The volume per atom of Si2Ge (Cm) should come to 20.95 Å³, within 0.02 Å³. I searched for the strain along [010] under uniaxial stress that does this, using Tersoff in LAMMPS 22 Jul 2025. The calculations can only be done at -2, -1, 0, +1 and +2 %, so those are the values to pick from.

The starting point was −1 %, which gave 20.74 Å³.

We are too low at this point. It is known that stretching a crystal usually gives it more volume. That points to +1 %, which gives 20.96 Å³.

This lies within the tolerance of the target. The search took two runs.

Between the runs, an interpolation puts exactly 20.95 Å³ near +0.91 %.